The volume per atom of K2TaNbO6 (Fm-3m) is to be brought to 12.01 Å³, within 0.02 Å³, by adjusting the pressure. All runs use LDA in VASP 6.6.1. Results can be obtained at 0, 2.5, 5 and 7.5 GPa. Intermediate or additional settings are not available.

The search begins at 0 GPa, which gives 12.42 Å³.

At this stage the result is too high. It is known that pressure lowers the volume per atom. The search therefore moves to 2.5 GPa, where the value is 12.27 Å³.

A linear estimate from the last two results places the target near 6.8 GPa. At 7.5 GPa, the closest setting available, the value is 12.01 Å³.

This lies within the tolerance, and the search ends here.